The aim is to find, among 12 crystals that contain phosphorus, a crystal whose Debye temperature is 248.1 K within 9.0 K. Each candidate is calculated in turn with SevenNet-l3i5 in SevenNet. Earlier calculations give the mean nearest-neighbour distance of each candidate, as listed below.

| candidate | mean nearest-neighbour distance (Å) |
|---|---|
| ZrFeP (P-62m) | 2.48 |
| V2ZnP4O14 (P-1) | 1.60 |
| Sr2Ti2P2OF2 (I4/mmm) | 2.38 |
| In5Sb2As2P (Imm2) | 2.69 |
| Al3Ga3As5P (Cm) | 2.45 |
| Ga4P3N (P-43m) | 2.18 |
| Al2GaIn2P5 (R3m) | 2.41 |
| TaNbP2 (Pmma) | 2.52 |
| CdPbP2 (P-4m2) | 2.63 |
| Ga6PN5 (Cm) | 2.00 |
| In4SbP3 (Amm2) | 2.62 |
| In4Sb3P (P-4m2) | 2.78 |

For crystals that contain phosphorus, earlier results show that the Debye temperature is mostly lower when the mean nearest-neighbour distance is larger, so the next candidate is chosen with that in mind. Al3Ga3As5P comes first. Its Debye temperature is 321.3 K. That is too high, so a crystal with a larger mean nearest-neighbour distance comes next: In5Sb2As2P, with 2.69 Å. It gives 201.0 K. By a straight line through the last two results, the target lies at a mean nearest-neighbour distance of roughly 2.60 Å. Next is In4SbP3 (2.62 Å), with a result of 246.1 K. Its result matches the target of 248.1 K within the tolerance, and the search stops after three runs.